The question addressed here is which of 16 crystals of four elements has a formation energy of −2.45 eV/atom, within 0.10 eV/atom. The formation energy is calculated with PBE in GPAW, one candidate at a time. For each candidate, the mean nearest-neighbour distance has been obtained in earlier calculations. These values are as follows.

| candidate | structure | mean nearest-neighbour distance (Å) |
|---|---|---|
| AlInCu2O4 | P-31m | 1.926 |
| ZrHf4GeO12 | I222 | 1.906 |
| Ge4Te2SeS | Pmm2 | 2.696 |
| MgAu2SnS4 | I-4 | 2.483 |
| LaScNb2O8 | I-4 | 1.954 |
| BaZrAg2Te4 | Cmm2 | 2.842 |
| ScAl2BiO6 | R3 | 1.975 |
| Mg2HfTiO6 | P4/mmm | 2.090 |
| CrCuWS4 | P2/m | 2.293 |
| HfTaNbC3 | P-3m1 | 2.254 |
| Cd2Ag4AuPd | R-3m | 2.842 |
| TiVWGe6 | P2 | 2.628 |
| BaHg2SnSe4 | I222 | 2.733 |
| ZrHfSi2O8 | P2 | 1.834 |
| K2Pb2CS | P3m1 | 2.769 |
| Ga4Sb2AsP | P3m1 | 2.532 |

Among crystals of four elements, a larger mean nearest-neighbour distance has mostly gone with a higher formation energy in earlier results, and the search makes use of this.

The first candidate is ZrHfSi2O8, whose formation energy comes out as −2.83 eV/atom.

With the value too low, LaScNb2O8 is chosen next for its larger mean nearest-neighbour distance of 1.954 Å. Its result is −3.06 eV/atom.

Contrary to expectation from the rule of thumb, the result for LaScNb2O8 moved away from the target. The mean nearest-neighbour distance is thus only a partial guide, and the search goes on. With the value too low, Mg2HfTiO6 is chosen next for its larger mean nearest-neighbour distance of 2.090 Å. Its result is −2.49 eV/atom.

The search is complete, since this crystal meets the target, −2.45 eV/atom.